At which pressure does the mean nearest-neighbour distance of KYSn2O6 (Amm2) come to 2.117 Å, within 0.001 Å? Calculations with r2SCAN, run in VASP, are used to find out. Runs can be carried out at 0, 2.5, 5 and 7.5 GPa, and nowhere in between.

Starting at 0 GPa, the result is 2.132 Å. At this stage the result is too high. It is known that pressure usually brings the atoms closer together, so the search moved to 2.5 GPa, which gave 2.124 Å. On a linear estimate from the two latest runs, the target lies near 4.7 GPa. The nearest setting is 5 GPa, giving 2.117 Å. The result is within the tolerance, and no further runs are needed.